Which value of the pressure gives Co4AsC2Cl (P-6m2) the wanted mean nearest-neighbour distance

We sought the pressure at which the mean nearest-neighbour distance of Co4AsC2Cl (P-6m2) reaches 2.092 Å, within 0.001 Å. The mean nearest-neighbour distance was calculated with r2SCAN in VASP. Only 0, 2, 4 and 8 GPa are available as settings for the runs.

The first run, at 4 GPa, gives 2.079 Å.
It is known that pressure usually brings the atoms closer together. The result so far was too low, so the next setting was 0 GPa. This gave 2.092 Å.
The target was 2.092 Å, and this result is within the tolerance. The search ended after two runs.